We search 12 films with (100) faces for an electron affinity of 4.26 eV, within 0.10 eV. Each candidate needs its own calculation. These use LDA in VASP.

Previous calculations provide the band gap for all candidates. They are listed in the following table.

| candidate | crystal structure | film | band gap (eV) |
|---|---|---|---|
| SiGeN2O(100) | P2_1 | 4.8 Å | 2.827 |
| GaIn3Te4(100) | I-42m | 8.2 Å | 0.347 |
| GaTlSe2(100) | I4/mcm | 3.9 Å | 0.890 |
| Li2Bi2Se3S(100) | Imm2 | 8.4 Å | 0.657 |
| GaAlP2(100) | P-4m2 | 17.3 Å | 0.930 |
| Li2HfO3(100) | C2/m | 9.3 Å | 4.102 |
| Al2InSb2As(100) | I-4m2 | 8.6 Å | 0.559 |
| Li3ICl2(100) | I4/mmm | 3.9 Å | 3.300 |
| Ga3InO6(100) | – | 12 Å, In at the surface | 2.242 |
| B3SbAs2(100) | Imm2 | 3.5 Å | 0.945 |
| HfO2(100) | P4_2/nmc | 7.0 Å | 3.623 |
| Si3Ge(100) | C2/m | 12.6 Å, H-capped | 0.737 |

Among films with (100) faces, a larger band gap mostly goes with a smaller electron affinity. This is known from earlier results. It guides the choice of candidates.

First comes B3SbAs2(100). The calculated electron affinity is 4.44 eV. The last result is too high. We therefore try Ga3InO6(100), whose band gap of 2.242 eV is larger. This gives 4.74 eV. Here the rule of thumb does not hold. The result for Ga3InO6(100) went the wrong way. The band gap is not the only thing that counts. We try further candidates. We are above the target. Next is SiGeN2O(100), with a larger band gap of 2.827 eV. Its result is 4.33 eV. The value agrees with 4.26 eV within the tolerance. So this crystal is the one we wanted.